Exercise: find the thickness of a film with (110) faces for which the surface energy of GaAs (zinc blende) equals 0.552 J/m² to within 0.004 J/m². We use PBE, as implemented in Quantum ESPRESSO 7.5. Runs are possible only at the settings 4.1, 8.2, 12.2 and 16.3 Å.

The first run is at 12.2 Å. It gives 0.561 J/m². That is too high. A single point does not show the trend. A run at 16.3 Å gives 0.562 J/m². We moved away from the target. The next setting, 8.2 Å, lies on the other side. There we get 0.551 J/m². This lies within the tolerance, so we are done.